Our aim is to tune the strain along [010] under uniaxial stress until the density of WMo3N4 (Fmm2) equals 10.898 g/cm³ within 0.010 g/cm³, with every step computed using PBEsol in VASP. The settings available for the runs are limited to -1.6, -0.8, 0, +0.8 and +1.6 %.

Starting at 0 %, we obtain 10.990 g/cm³. The result up to this point is too high. It is known that stretching a crystal usually lowers its density, so the setting has to be shifted accordingly, and with +0.8 % the calculation gives 10.943 g/cm³. The linear estimate based on the two most recent runs is about +1.57 %. Since +1.6 % is the nearest setting available, we calculate there and find 10.896 g/cm³. The result is close enough to the target value of 10.898 g/cm³ to fall within the tolerance, and the search is complete after three runs.